Here I determine the strain along [0001] under uniaxial stress at which Hf4NbCrN6 (P-3m1) reaches a maximum atomic spin moment of 2.086 μB, within 0.010 μB, by calculation with r2SCAN+rVV10 in VASP 6.6.1. The geometries come from a prior relaxation with PBEsol. For the calculations, I am limited to -1.2, 0, +1.2 and +2.4 %.

My first calculation is at +2.4 %, and the result is 2.345 μB. Starting from the extreme setting gave a value that is too high, so I move inward to +1.2 %. The result is 2.261 μB. I draw a straight line through the last two results. It meets the target near −1.3 %, so I run at −1.2 %, the closest setting, and get 2.085 μB. This satisfies the tolerance, so no further run is needed.